We look among 11 films with (110) faces for one whose ionisation energy equals 6.81 eV to within 0.09 eV. Each candidate in turn receives a PBE calculation in VASP.

Earlier calculations give the band gap of each candidate, as the following table lists.

| candidate | crystal structure | film | band gap (eV) |
|---|---|---|---|
| CsRbSnBr6(110) | F-43m | 3.9 Å | 2.0 |
| GaCuSe2(110) | I-42d | 8.1 Å | 1.0 |
| K3GaP2(110) | C2/c | 14.6 Å | 1.2 |
| NiPt3S4(110) | Pmmm | 9.0 Å | 0.3 |
| SiS2(110) | I-42d | 13.4 Å | 2.5 |
| GaCuS2(110) | I-42d | 3.8 Å | 2.1 |
| AlN(110) | zinc blende | 7.8 Å | 2.3 |
| TiSnO4(110) | I4_1md | 4.7 Å | 2.5 |
| InAgS2(110) | I-42d | 8.4 Å | 1.2 |
| PbSe(110) | rock salt | 8.7 Å | 1.1 |
| Pb5Se3S2(110) | C2/m | 4.1 Å | 0.8 |

Among films with (110) faces, a larger band gap mostly goes with a higher ionisation energy, as earlier results show. The search uses this relation to choose its candidates. We take CsRbSnBr6(110) first and obtain an ionisation energy of 6.50 eV. Since the result falls short of the target, the next candidate has a larger band gap. We take GaCuS2(110) (2.1 eV) and find 5.75 eV. The rule of thumb fails for GaCuS2(110), whose result lies further from the target. The band gap therefore does not determine everything, and we carry on. Since the result falls short of the target, the next candidate has a larger band gap. We take SiS2(110) (2.5 eV) and find 6.77 eV. This crystal matches the target 6.81 eV and ends the search after three runs.